From a set of 12 crystals that contain manganese, a crystal with a maximum atomic spin moment of 4.0 μB is sought, with a tolerance of 0.1 μB. The maximum atomic spin moment is computed for one candidate at a time using PBE in VASP 6.6.1.

Values of the density of states near the Fermi level from earlier calculations are available for each candidate and are shown in the table below.

| candidate | DOS within 0.2 eV of the Fermi level (states/eV per atom) |
|---|---|
| MnAl2Fe (P4/mmm) | 0.92 |
| Mn5Co3Pt2 (P4/mmm) | 0.85 |
| MnFePd2 (I-4m2) | 0.74 |
| Mn2CoNi (P4/mmm) | 0.73 |
| MnCdTe2 (P-3m1) | 0.31 |
| Ca2VMnO6 (P4/mmm) | 0.21 |
| Mn2Cd2AsP (P4mm) | 0.69 |
| BaMnPbBi (Imm2) | 0.64 |
| MnFe2Co (P4mm) | 0.74 |
| MnFeB (Fmmm) | 0.99 |
| Y2Mn2N3Cl3 (P-6m2) | 0.19 |
| MnFe2Ni2 (I4mm) | 1.28 |

For crystals that contain manganese, previous results indicate that the maximum atomic spin moment is mostly smaller where the density of states near the Fermi level is higher. The next candidate is chosen on this basis. The first candidate is MnAl2Fe, whose maximum atomic spin moment comes out as 2.2 μB. The value lies below the target. The search therefore moves to Y2Mn2N3Cl3, whose density of states near the Fermi level of 0.19 states/eV per atom is lower, and obtains 4.0 μB. This is the crystal that was sought, and the search concludes here.